Calculations with PBEsol in Quantum ESPRESSO were used to find at which biaxial strain in the (001) plane the volume per atom of BaFeO3 (cubic perovskite) came to 11.844 Å³, within 0.010 Å³. The runs were restricted to the following settings: -1, -0.5, 0, +0.5 and +1 %.

At 0 %, the starting point, the result was 11.778 Å³. It was known that stretching a crystal usually gives it more volume. As the value was too low, +0.5 % was chosen next, and it gave 11.848 Å³. This was within the tolerance, and the search ended.